Calculations with r2SCAN in the unnamed code are used to find out which biaxial strain in the (001) plane brings the mean nearest-neighbour distance of ZrHf3O8 (Amm2) to 2.083 Å, to within 0.002 Å. Only a fixed set of settings is available for the runs, namely 0, +1, +2 and +3 %.

The search starts at +1 %, where the result is 2.072 Å. The current result is too low. From physics it is known that stretching a crystal usually moves its atoms apart. Following this, the next run used +2 % and gave 2.082 Å. This is within the tolerance of the target, so the search ends here.